Tuning the mean nearest-neighbour distance of Ta5NbN6 (Cm) through the strain along [100] under uniaxial stress

Our aim is to find the strain along [100] under uniaxial stress at which Ta5NbN6 (Cm) has a mean nearest-neighbour distance of 2.083 Å, within 0.001 Å. To this end we carry out a series of r2SCAN calculations in the unnamed code. We should keep in mind that runs are possible only at 0, +1, +2 and +3 %.

We begin at 0 %, where the calculation yields 2.079 Å. To correct a value that is too low, we use the fact that stretching a crystal usually moves its atoms apart. It points to +1 % as the next setting, for which we find 2.082 Å. Since this is within the tolerance of the target, the search ends at this point.